The task is to find the biaxial strain in its plane at which NbSe2 (single layer) has a mean nearest-neighbour distance of 2.621 Å, give or take 0.001 Å. We use PBE in CP2K 2026.2 and try one setting after another. Only -0.75, 0, +0.75 and +1.5 % are available as settings for the runs, and any answer must be chosen from among them.

We begin with a first run at +1.5 %, which gives 2.640 Å.

Since the result so far is too high and since stretching a crystal usually moves its atoms apart, the sensible next step is +0.75 %. Running it gives 2.634 Å.

From a linear estimate based on the latest two runs, the target should be reached at about -0.87 %. We choose -0.75 % as the nearest setting and obtain 2.621 Å.

This is close enough to 2.621 Å to count as a match, so no further runs are needed. In total we made three runs.